Question: at which pressure does the Fermi velocity of AlCo (CsCl type) reach 3.636 ×10⁵ m/s, within 0.020 ×10⁵ m/s? Answered by calculations with LDA in GPAW 26.7.0. Runs can be set up at 0, 5, 10, 15 and 20 GPa. Intermediate settings are not possible.

Starting at 0 GPa, the result is 3.339 ×10⁵ m/s. The starting setting was the end of the available range, and its value was too low. The search can move in one direction only. Next: 5 GPa, giving 3.442 ×10⁵ m/s. From a linear estimate through the last two points, the target lies at about 14.4 GPa. The nearest setting available is 15 GPa, which gives 3.643 ×10⁵ m/s. That meets the target 3.636 ×10⁵ m/s within tolerance. Search stopped after three runs.